At which share of Al replaced by Ga does the mean nearest-neighbour distance of Al2Ru (Fddd) come to 2.5696 Å, to within 0.0005 Å? We answer this question with r2SCAN calculations in VASP. Calculations are available only at the following settings: 0, 25, 50, 75 and 100 %.

We begin at 50 %, which yields 2.5623 Å.

Because the value is too low and its dependence on the setting is not yet known, a second run follows at 25 %. It gives 2.5643 Å.

We have moved the right way but have not yet gone far enough. A run at 0 % gives 2.5693 Å.

This agrees with the target within the tolerance, and the search concludes.